### Worked example: the strain along [100] under uniaxial stress at which TiWO5 (Pmc2_1) reaches a given minimum direct gap

Here the strain along [100] under uniaxial stress is varied until the minimum direct gap of TiWO5 (Pmc2_1) lies within 0.020 eV of 0.741 eV. Every run uses vdW-DF2 and the program SIESTA 5.4.2. Before these calculations were made, each structure was relaxed using PBEsol. We are restricted to the settings -0.75, 0, +0.75 and +1.5 %, since runs are possible at these and at no others.

Starting at 0 %, the result is 0.707 eV.

We are below the target, but with only one point we cannot say which way to move. A run at +0.75 % gives 0.617 eV.

This was a step in the wrong direction. A run at −0.75 %, on the other side, returns 0.803 eV.

The target of 0.741 eV lies between the results for −0.75 % and 0 %, which are neighbouring settings, but neither result is within the tolerance. The closer of the two is 0 %, with 0.707 eV. A straight line between the two results reaches the target at about −0.27 %.